Calculations with PBEsol in the unnamed plane-wave code are made, one candidate after another, to find which of 11 crystals of space group I-4 reaches a bulk modulus of 57.9 GPa within 2.0 GPa. Listed below is the mean nearest-neighbour distance of each candidate, as found in earlier calculations.

```
candidate    mean nearest-neighbour distance (Å)
MgZnSiGeP4                                  2.31
InCu2BSe4                                   2.23
GaCu2BSe4                                   2.20
TlCu2BSe4                                   2.24
CdCuAgGeTe4                                 2.61
Cd4HgSe5                                    2.64
Ga2CdS4                                     2.32
CaMgAlAgS4                                  2.37
AlAg2BS4                                    2.12
CaIn2Te4                                    2.84
BeAg2SnSe4                                  2.37
```

Among crystals of space group I-4, a larger mean nearest-neighbour distance has generally gone together with a lower bulk modulus in earlier results, and the search makes use of this. For Cd4HgSe5, the first candidate, the calculation yields 51.9 GPa. The value lies below the target. The search therefore turns to CdCuAgGeTe4, whose mean nearest-neighbour distance of 2.61 Å is smaller, and obtains 50.1 GPa. The outcome for CdCuAgGeTe4 departs from what the mean nearest-neighbour distance would suggest, moving away from the target. With this in mind, the search is continued. Being too low, this result points to a crystal with a smaller mean nearest-neighbour distance. The choice falls on CaMgAlAgS4 (2.37 Å), which yields 57.8 GPa. Since this result is within the tolerance, the crystal in question is the one looked for.